Runs with PBEsol+D3(BJ) in GPAW 26.7.0 are made on 12 films that contain selenium, one candidate at a time, to find one with an ionisation energy of 4.929 eV to within 0.030 eV. Before these calculations, all structures were relaxed with r2SCAN. For each candidate, the band gap from previous calculations is listed below.

<table>
<tr><th>candidate</th><th>crystal structure</th><th>film</th><th>band gap (eV)</th></tr>
<tr><td>MgZnSe2(10-10)</td><td>R-3m</td><td>6.6 Å</td><td>0.16</td></tr>
<tr><td>Cd3Te2Se(010)</td><td>Imm2</td><td>13.5 Å</td><td>1.07</td></tr>
<tr><td>MgBeSe2(11-20)</td><td>P3m1</td><td>11.6 Å</td><td>2.85</td></tr>
<tr><td>CdSe(11-20)</td><td>wurtzite</td><td>6.4 Å</td><td>1.78</td></tr>
<tr><td>ZnCdSeS(010)</td><td>Pmc2_1</td><td>21.1 Å</td><td>1.16</td></tr>
<tr><td>LiInSe2(010)</td><td>Pna2_1</td><td>4.2 Å</td><td>2.26</td></tr>
<tr><td>ZnHgTeSe(11-20)</td><td>P3m1</td><td>6.5 Å</td><td>1.37</td></tr>
<tr><td>Ga2SeS(100)</td><td>Pmn2_1</td><td>9.3 Å</td><td>1.10</td></tr>
<tr><td>ZnSe(10-10)</td><td>wurtzite</td><td>3.5 Å</td><td>2.51</td></tr>
<tr><td>ZnCdSe2(11-20)</td><td>P3m1</td><td>10.3 Å</td><td>1.50</td></tr>
<tr><td>Zn2TeSe(11-20)</td><td>P3m1</td><td>4.2 Å</td><td>2.72</td></tr>
<tr><td>Ag4TeSe(010)</td><td>Pc</td><td>4.3 Å</td><td>1.39</td></tr>
</table>

The choice is steered by earlier results for films that contain selenium, in which band gap and ionisation energy mostly rise together, a larger band gap going with a higher ionisation energy.

1. Starting with ZnCdSeS(010): 5.638 eV.
2. That is too high, so a crystal with a smaller band gap is next: MgZnSe2(10-10), whose band gap is 0.16 eV. It gives 4.918 eV.

This crystal meets the target of 4.929 eV, so no further candidates need checking.